**Search for the biaxial strain in the (001) plane that gives ZrHfSi2O8 (I-4m2) the wanted maximum zone-centre phonon frequency without LO shift**

Calculations with LDA (unnamed code) were used to establish which biaxial strain in the (001) plane brings the maximum zone-centre phonon frequency without LO shift of ZrHfSi2O8 (I-4m2) to 1075 cm⁻¹, with a tolerance of 4 cm⁻¹. At -3, -1.5, 0, +1.5 and +3 %, and at no other setting, runs could be performed.

Starting at 0 %, the calculation yields 1026 cm⁻¹. One value that is too low does not indicate how the setting should change, so +1.5 % is tried next and gives 1006 cm⁻¹. A straight line through the last two runs reaches the target at about -3.7 %. The nearest available setting is -3 %, which gives 1075 cm⁻¹. With this value inside the tolerance, the search is complete.